At which biaxial strain in the (100) plane does the band gap of TaPb2BiO6 (Amm2) reach 1.21 eV, within 0.05 eV? I answer this with PBEsol calculations in SIESTA. Runs are available at -3, -1.5, 0, +1.5 and +3 % and at no other setting.

I begin with 0 %, which yields 1.49 eV. Since the result is too high and one run shows no direction, I add a run at +1.5 %. It gives 1.72 eV.

Drawing a straight line through the last two results, I expect the target near −1.8 %. I run the closest available setting, −1.5 %, and get 1.24 eV. With 1.24 eV at −1.5 %, I have reached 1.21 eV within the tolerance, after three runs.